**Locating the biaxial strain in the (010) plane that yields a desired density for Nb3WO8 (Cmmm)**

For Nb3WO8 (Cmmm), we vary the biaxial strain in the (010) plane until the density matches 7.012 g/cm³ to within 0.020 g/cm³, calculated with PBEsol in Quantum ESPRESSO. Only the settings -2, -1, 0, +1 and +2 % are admissible for the calculations.

The search begins at +2 %, with a result of 6.892 g/cm³. The value obtained so far is too low. It is known that stretching a crystal usually lowers its density, so the search moves to 0 % and obtains 7.114 g/cm³.

Linear estimation from the two latest runs gives about +0.9 %. The nearest available setting is +1 %, which returns 7.001 g/cm³. The search ends at +1 %, where the result of 7.001 g/cm³ matches 7.012 g/cm³ within tolerance, after three runs.